For Ni2PdRuGe4 (Pm), the volume per atom depends on biaxial strain in the (001) plane. The aim is a value of 14.194 Å³, within 0.010 Å³. The calculations are done with PBEsol in VASP. The settings at which a calculation may be performed are restricted to -2.25, -1.5, -0.75 and 0 %.

The search begins at -1.5 %. There the value is 14.005 Å³.

So far the result was too low. It is known that stretching a crystal usually gives it more volume. That pointed to 0 % as the next setting. The run gave 14.197 Å³.

This meets the target. The setting is 0 %, and the value is 14.197 Å³.

Between the runs, the value 14.194 Å³ is reached at roughly -0.023 %. This comes from interpolation.